Among 13 crystals of space group R-3m, we want one whose linear thermal expansion coefficient at 300 K is 5.7 ×10⁻⁶/K, within 0.7 ×10⁻⁶/K. The linear thermal expansion coefficient at 300 K is calculated for each candidate in turn, with r2SCAN in VASP.

Earlier calculations give the following bulk modulus for each candidate.

```json
[
  {"candidate": "CoPtO2", "bulk modulus (GPa)": 265},
  {"candidate": "Rh", "bulk modulus (GPa)": 282},
  {"candidate": "Zr2AlB6", "bulk modulus (GPa)": 225},
  {"candidate": "CaHgO2", "bulk modulus (GPa)": 76},
  {"candidate": "Cu", "bulk modulus (GPa)": 162},
  {"candidate": "Pd", "bulk modulus (GPa)": 185},
  {"candidate": "ZrAl2B6", "bulk modulus (GPa)": 201},
  {"candidate": "GaSb", "bulk modulus (GPa)": 51},
  {"candidate": "InBiTe2", "bulk modulus (GPa)": 33},
  {"candidate": "CoPdO2", "bulk modulus (GPa)": 231},
  {"candidate": "Ir", "bulk modulus (GPa)": 376},
  {"candidate": "ScInTe2", "bulk modulus (GPa)": 34},
  {"candidate": "MgHgO2", "bulk modulus (GPa)": 109}
]
```

Earlier work on crystals of space group R-3m gives a useful rule of thumb: higher bulk modulus, mostly smaller linear thermal expansion coefficient at 300 K. That is what steers the next pick.

First up is Cu, with a linear thermal expansion coefficient at 300 K of 14.4 ×10⁻⁶/K. Since the value is too high, we try CoPtO2, which has a higher bulk modulus of 265 GPa. Result: 5.3 ×10⁻⁶/K. This crystal fits the requirement, which wraps up the search after two runs.